Here the question is at what strain along [100] under uniaxial stress the volume per atom of AlGa3In2N6 (Cm) comes to 13.01 Å³ within 0.01 Å³, and it is answered by PBE calculations run in VASP. At 0, +0.5, +1 and +1.5 %, and at no other setting, runs could be performed.

The first run, at 0 %, gives 12.92 Å³. Because stretching a crystal usually gives it more volume, a result that is too low points to +1 % as the next setting. That run gives 12.98 Å³. Joining the last two runs by a straight line gives an estimate of about +1.50 %, and the closest setting that can be used, +1.5 %, gives 13.01 Å³. This lies within the tolerance, so the search ends here.

The table below collects every run from the preceding text, in the order of execution.

```
strain (%)	volume per atom (Å³)
0	12.92
1	12.98
1.5	13.01
```